To find the pressure at which LiNbSe3 (R-3c) has a lattice parameter c of 16.71 Å (within 0.05 Å), I ran a series of r2SCAN calculations with VASP. Keep in mind that the available settings are limited to 0, 1, 2 and 4 GPa.

The search begins at 0 GPa, which gives 17.09 Å. The value so far is too high, and since pressure usually shortens the lattice parameters, the next setting to try is 1 GPa, which gives 16.96 Å. A linear estimate from the last two results points to roughly 2.9 GPa. Running at 2 GPa, the nearest setting to that, gives 16.84 Å. From a straight line through the last two runs, the target should be met at around 3.1 GPa. The closest setting is 4 GPa, and it gives 16.61 Å. No available setting hits the target. The neighbouring settings 2 GPa and 4 GPa bracket 16.71 Å, yet both miss it by more than the tolerance, with 4 GPa coming closest at 16.61 Å. Interpolating linearly between them puts the target at roughly 3.1 GPa.

The table below lists every run from the steps above, in the order they were carried out.

```
pressure (GPa)  c (Å)
0               17.09
1               16.96
2               16.84
4               16.61
```